This section searches 9 crystals of two elements for a phonon-limited resistivity at 300 K of 49.49 μΩ cm, within 0.50 μΩ cm. Each candidate is calculated in turn with r2SCAN in the unnamed code. The Drude plasma energy of each candidate is known from earlier calculations. The table lists these values.

| candidate | Drude plasma energy (eV) |
|---|---|
| TaB (Cmcm) | 5.2 |
| Cu3Ge (I4/mmm) | 7.3 |
| CuRu3 (P-6m2) | 6.7 |
| Ti2O (CdI2 type) | 3.8 |
| BeNi (CsCl type) | 6.5 |
| YIn3 (Cu3Au type) | 6.6 |
| MoP2 (C2/m) | 2.7 |
| IrRu (WC type) | 8.2 |
| CuW (P4/mmm) | 7.2 |

Among crystals of two elements, a higher Drude plasma energy mostly goes with a lower phonon-limited resistivity at 300 K. The search uses this to pick candidates.

CuRu3 is calculated first. It gives 10.35 μΩ cm.

The result is too low. So the search turns to a lower Drude plasma energy. The choice is MoP2, at 2.7 eV. Its result is 49.57 μΩ cm.

This value is close enough to the target. No further crystal is checked.